Finding the pressure that gives Ga3As2P (P3m1) a target effective electron mass

For Ga3As2P (P3m1), we search for the pressure that gives an effective electron mass of 0.188 mₑ within 0.001 mₑ, using GLLB-SC in GPAW 26.7.0. We take the crystal structures from relaxations carried out with PBE. Runs exist only at the following settings: 0, 2, 4 and 6 GPa.

The search begins at 2 GPa, which gives 0.180 mₑ. Since the value is too low and one run gives no direction, the next run goes to 0 GPa. It returns 0.090 mₑ. The value moves away from the target. We switch direction and run at 4 GPa, which yields 0.185 mₑ. The value moves toward the target without reaching it. We continue to 6 GPa and obtain 0.188 mₑ. The target, 0.188 mₑ, is reached within the tolerance, and the search stops.